## Pressure needed to reach a target minimum direct gap in ZrHf2O6 (I4/mmm)

We look for the pressure at which the minimum direct gap of ZrHf2O6 (I4/mmm) equals 4.910 eV, allowing a tolerance of 0.007 eV. The answer comes from calculations with TASK in GPAW. Before these calculations, the structures had been relaxed with another method, r2SCAN. The data set covers the settings 0, 4, 8 and 12 GPa and no others.

Run one is made at 4 GPa. It gives 4.956 eV. The value is above the target. One run alone does not show the direction, so we try 12 GPa next and obtain 5.047 eV.

A straight line through the last two runs reaches the target at about 0.0 GPa. The nearest available setting is 0 GPa, which gives 4.906 eV. This is within the tolerance, so the search ends here.